Problem: for SiGe2Sn (Pmm2), which pressure brings the change in volume per atom to -3.8 % within 0.2 %? Each trial is a GFN1-xTB calculation in tblite 0.8.0. We may compute the crystal at 1, 2, 3 and 4 GPa and at no other setting.

The first run, at 4 GPa, gives -4.9 %. The first run, at an end of the range, falls short, so the remaining candidates all lie on one side of it. The next, 3 GPa, yields -3.8 %. Close enough to -3.8 %, within the tolerance. Done.